Selecting from films with (010) faces by ionisation energy

Among 11 films with (010) faces, we look for one with an ionisation energy of 6.66 eV, within 0.20 eV. Each candidate is calculated in turn, using RPBE in SIESTA. Note for reference: the atomic positions and cells were relaxed with PBE before these calculations were run.

From earlier calculations, the candidates have these values of band gap:

| candidate | crystal structure | film | band gap (eV) |
|---|---|---|---|
| Sc2TiSiO7(010) | Cm | 4.4 Å | 3.1 |
| YSc2N3(010) | C2/m | 9.9 Å | 0.6 |
| Na3ScCl6(010) | P2_1/c | 14.4 Å | 3.3 |
| GeSnN2(010) | Ima2 | 7.8 Å | 1.2 |
| NbVO5(010) | Cm | 3.7 Å | 2.2 |
| Ge2N2O(010) | Cmc2_1 | 11.7 Å | 1.7 |
| SiGeN2O(010) | Cm | 7.5 Å | 1.5 |
| ZrO2(010) | P2_1/c | 10.5 Å | 2.3 |
| Ba3Cd2As4(010) | C2/m | 4.7 Å | 0.6 |
| ScAl3Ga2N6(010) | C2/m | 13.4 Å | 0.5 |
| GaCuTeSe(010) | Cc | 4.2 Å | 1.6 |

In earlier results for films with (010) faces, candidates with a larger band gap have mostly had a higher ionisation energy, which points the search in a useful direction. The first candidate is GeSnN2(010), with an ionisation energy of 4.41 eV. Since this falls short, we choose a candidate with a larger band gap, namely NbVO5(010) (2.2 eV). Its result is 6.60 eV. With 6.60 eV, NbVO5(010) meets the target of 6.66 eV, after two runs.